Which biaxial strain in the (0001) plane brings the density of NiAs (NiAs type) to 7.87 g/cm³? We accept anything within 0.02 g/cm³. To find out, we run PET-OMat-S in UPET. The catch is that runs exist for -2, -1, 0, +1 and +2 % and for nothing in between.

At 0 %, the first run gives 7.72 g/cm³. Right now we are too low. From physics, stretching a crystal usually lowers its density. So the next run should use −1 %. That run gives 7.80 g/cm³.

Use the last two points for a linear estimate. That gives about −1.9 %. The available setting nearest to it is −2 %, with 7.88 g/cm³. This is close enough to 7.87 g/cm³. We are done, after three runs.